### Matching a target density in GaSe (P-6m2) by varying the biaxial strain in the (0001) plane

Which biaxial strain in the (0001) plane gives GaSe (P-6m2) a density of 4.872 g/cm³, within 0.010 g/cm³? To find out, we ran PBE+D3(BJ) calculations in GPAW at several settings. The available settings for this search are 0, +1, +2 and +3 %, so the answer has to be taken from these alone.

The initial setting is 0 %, and it gives 5.031 g/cm³. Because stretching a crystal usually lowers its density, a result that is too high tells us which side of the range to try next. We therefore choose +1 % and obtain 4.965 g/cm³. A straight line through the last two runs reaches the target at about +2.4 %. The nearest available setting is +2 %, which gives 4.902 g/cm³. The direction was right and the step too short. A run further on, at +3 %, gives 4.840 g/cm³. Since the settings +2 % and +3 % are neighbours and their results bracket the target of 4.872 g/cm³ without either falling within the tolerance, no available setting satisfies the requirement. The closest is +2 %, which gives 4.902 g/cm³. A straight-line estimate puts the target at about +2.5 %.